# Search among films with (010) faces for a given electron affinity

This search covers 16 films with (010) faces, and the aim is an electron affinity of 3.44 eV within 0.10 eV. Candidates are calculated one by one with PBE in Quantum ESPRESSO.

Each candidate's band gap, known from earlier calculations, appears in the following table.

```
candidate        crystal structure             film  band gap (eV)
ZnCd2Se2S(010)                  Cm            8.4 Å           1.57
Si4GeC(010)                     Cm            3.6 Å           0.86
ZnSiN2(010)                 Pna2_1            9.5 Å           2.41
Li3Zn2SbO6(010)               C2/m            9.2 Å           2.37
YScInN3(010)                  Imm2            4.7 Å           1.36
Ga3In2P5(010)                   Cm            6.0 Å           0.59
HfTiO4(010)                 P2_1/m            3.6 Å           3.80
AlGaInAs3(010)                  Cm            8.3 Å           1.22
MgZn4CdO6(010)                  Cm           15.1 Å           1.17
ZrHfO4(010)                   Pmmn            7.2 Å           3.60
LiLa2RuO6(010)              P2_1/c            8.7 Å           0.49
AlGaIn2N4(010)                  Cm            8.4 Å           0.82
SiGeSn(010)                     Cm  6.3 Å, H-capped           1.28
LaYO3(010)                  P2_1/m            3.8 Å           3.14
PbF2(010)                     Pnma            7.8 Å           4.40
Ge2TeS(010)                     Cm            6.1 Å           0.82
```

Earlier results for films with (010) faces show that those with a larger band gap mostly have a smaller electron affinity, and this guides the choice.

The search opens with YScInN3(010), which gives 2.49 eV. Too low. Next comes LiLa2RuO6(010), whose band gap is smaller, at 0.49 eV, and its result is 4.42 eV. A straight line through the last two results puts the target at a band gap of about 0.93 eV. Of those left, Si4GeC(010) comes nearest (0.86 eV), and it gives 4.24 eV. With the result too high, SiGeSn(010) is chosen for its larger band gap of 1.28 eV. It yields 3.46 eV. Its value matches the target of 3.44 eV within the tolerance, so the search ends here.